The maximum gap near the Fermi level of TaNbAl2N4O2 (P1) as a function of share of N replaced by C

At what share of N replaced by C would the maximum gap near the Fermi level of TaNbAl2N4O2 (P1) reach 2.81 eV, within 0.08 eV? Calculations with PBE in VASP 6.6.1 were used to find out. Only a fixed set of settings was available for the simulations: 0, 6.25, 12.5 and 25 %.

A first calculation at 6.25 % yielded 1.40 eV. The value was below the target, but one run gave no direction, so the next was made at 0 %, giving 2.85 eV. With that, the target of 2.81 eV was met, and the search stopped.